## Tuning the share of Ga replaced by Sc to reach a chosen lattice parameter a for AlGa3O6 (R3)

The exercise asked at which share of Ga replaced by Sc the lattice parameter a of AlGa3O6 (R3) reached 5.23 Å, within 0.01 Å. Calculations with MACE-MPA-0 in MACE 0.3.16 were used to answer it. Only 0, 33.3, 66.7 and 100 % were open to calculation, so the answer had to be chosen from among these values.

The search started with a run at 33.3 %, which gave 5.06 Å. As the first value was too low and its trend unknown, a second run was made at 66.7 %, which gave 5.16 Å. According to a straight line through the two latest points, the target lay near 90 %. A run at 100 %, as close to this as possible, gave 5.23 Å. The result was close enough to 5.23 Å, within the tolerance, and the search stopped here.